Finding the biaxial strain in the (0001) plane that gives Pd2TeSe (P-6m2) a target maximum zone-centre phonon frequency without LO shift

Goal: a maximum zone-centre phonon frequency without LO shift of 165.54 cm⁻¹ (tolerance 1.00 cm⁻¹) for Pd2TeSe (P-6m2), by adjusting the biaxial strain in the (0001) plane. Method: PBE in CP2K. Calculations can be carried out at -2, -1, 0, +1 and +2 % and at no other setting.

I began with a run at 0 %, which gave 170.60 cm⁻¹.
With the value too high and only one run done, I chose -1 % as a probe. It gave 165.28 cm⁻¹.
The result lies within the tolerance of the target, so no further runs are needed.
Interpolating between the runs, exactly 165.54 cm⁻¹ would be reached at about -0.95 %.